Finding a match for a specified formation energy among crystals of four elements

We searched among 14 crystals of four elements for one with a formation energy of −1.04 eV/atom, within 0.05 eV/atom, calculating the formation energy with PBE in CP2K for one candidate at a time.

The following table gives, for each candidate, the volume per atom known from earlier calculations.

| candidate | structure | volume per atom (Å³) |
|---|---|---|
| Ca6AsPN2 | Pmn2_1 | 21.46 |
| Ni3PdSi2Sn2 | Pm | 15.93 |
| Y2GaSn2As | Amm2 | 24.57 |
| TiNb3Al4Ru8 | R-3m | 14.73 |
| YSc2InN4 | P4mm | 12.85 |
| HfNb3WC5 | R3m | 11.24 |
| LaLu2YO6 | P4/mmm | 15.09 |
| AlIn3SbP3 | Pmm2 | 27.42 |
| Al2Ga3Sb2As3 | Imm2 | 26.22 |
| CoNiPt2Si8 | R3m | 14.73 |
| AlInSbAs | Pmm2 | 29.86 |
| Al5GaSb2As4 | Cm | 25.77 |
| WMoTeO9 | P2/m | 15.45 |
| TiSiAs2O | Cm | 17.90 |

Among crystals of four elements, earlier results indicate that a larger volume per atom is mostly accompanied by a higher formation energy. This relation was used to select the next candidate.

For the first candidate, Y2GaSn2As, we obtain a formation energy of −0.61 eV/atom.

As the value lies above the target, the search continued with Ca6AsPN2, which has a smaller volume per atom of 21.46 Å³ and gives −1.07 eV/atom.

The crystal thus meets the target of −1.04 eV/atom within the tolerance and is the one the search was aimed at.